## A set ionisation energy sought among sheets that contain bromine

Of 11 sheets that contain bromine, one was sought with an ionisation energy of 8.07 eV, within 0.07 eV. The ionisation energy was calculated candidate by candidate, using HSE06 in VASP. Geometry: relaxed with PBEsol prior to the calculations recorded here. For each candidate the band gap had been calculated before. The table gives these values.

\begin{tabular}{lr}
\hline
candidate & band gap (eV) \\
\hline
AuBr & 1.39 \\
CrAlBr6 & 3.33 \\
Ge2BrN & 1.26 \\
NiBr2 & 3.32 \\
YBrO & 6.09 \\
Mg3Br4Cl2 & 6.47 \\
CrGaBr6 & 3.37 \\
AgBr & 3.09 \\
BiSBr & 2.44 \\
CuBr & 3.25 \\
Ge2IBr3 & 2.85 \\
\hline
\end{tabular}

Earlier results for sheets that contain bromine showed that those with a larger band gap mostly had a higher ionisation energy. This guided the choice of candidates.

First candidate: CuBr. Its ionisation energy came out as 6.37 eV. Below target, so the search went to Mg3Br4Cl2, whose band gap of 6.47 eV is larger. Result: 8.41 eV. The last two results, joined by a straight line, placed the target near a band gap of 5.93 eV. The nearest candidate left, YBrO at 6.09 eV, was run next and gave 8.09 eV. That matched the target of 8.07 eV within the tolerance, and the search among crystals stopped here.